**Search over pressure for a chosen mean nearest-neighbour distance of GaAgTe2 (I-42d)**

Target for GaAgTe2 (I-42d): a mean nearest-neighbour distance of 2.6470 Å, within 0.0020 Å. I vary the pressure and calculate each setting with PBEsol in VASP. Runs are possible at 0, 0.5, 1 and 2 GPa only, so I have to work with those points.

First run at 0 GPa: 2.6628 Å. The last result is too high, and pressure usually brings the atoms closer together. I therefore chose 1 GPa as the next setting. Result: 2.6460 Å. That is within the tolerance, so I stop here after two runs. Interpolated between the runs, the value would be exactly 2.6470 Å at roughly 0.940 GPa.